This search finds the share of Pd replaced by Ir that brings the volume per atom of Pd (fcc) to 14.076 Å³, with a tolerance of 0.020 Å³. All runs were done with PBEsol in VASP. For this question, the choice is limited to 0, 25, 50, 75 and 100 %, since those are the only settings at which runs are possible.

A first calculation at 75 % returns 14.173 Å³. Too high. One run is not enough to know which way to go, so the next run is at 25 %. It gives 14.340 Å³.

The value moved away from the target, so we reverse and try 100 %. The result is 14.080 Å³. That result is close enough to the target, and the search ends.